### Effect of shear strain ε_xz on the energy above the undeformed crystal of SnO2 (rutile)

This search finds the shear strain ε_xz that brings the energy above the undeformed crystal of SnO2 (rutile) to 0.7 meV/atom, with a tolerance of 0.2 meV/atom. All runs were done with LDA in the unnamed plane-wave code. For this question, the choice is limited to +0.33, +0.67, +1, +1.33, +1.67 and +2 %, since those are the only settings at which runs are possible.

A first calculation at +1 % returns 1.4 meV/atom. The current value is too high, and the energy rises as the crystal is deformed further. This points to +0.67 % as the next setting. The run gives 0.6 meV/atom. That result is close enough to the target, and the search ends.